We want to find the biaxial strain in the (10-10) plane at which Cd2SiSnO6 (R3) has a mean nearest-neighbour distance of 1.9130 Å, give or take 0.0010 Å. To get there, we run PET-OMat-S in UPET. Keep in mind that the choices are -3.6, -2.4, -1.2 and 0 %. We can't do a run at any other setting.

We start at 0 % and get 1.9396 Å. So far the result is too high. The physics helps here: stretching a crystal usually moves its atoms apart. Following that, we pick -2.4 %, which comes out at 1.9214 Å.

A straight line through the last two runs hits the target at about -3.5 %. The nearest setting we can use is -3.6 %, which gives 1.9130 Å. This result meets the target within the tolerance, and with three runs made, we're finished.